The question here is at which strain along [111] under uniaxial stress the density of ZnGa2O4 (spinel) reaches 6.06 g/cm³, within 0.01 g/cm³. Calculations with PBEsol in Quantum ESPRESSO 7.5 are used to answer it. The available settings are limited to 0, +1, +2 and +3 %, and no runs are possible between or beyond them.

We start at 0 %, which gives 6.14 g/cm³.

So far the result is too high. It is known that stretching a crystal usually lowers its density, and this points to +2 % as the next setting. That run gives 6.08 g/cm³.

A straight line through the last two runs reaches the target at about +2.7 %. The nearest available setting is +3 %, which gives 6.06 g/cm³.

This meets the tolerance, and no further runs are needed.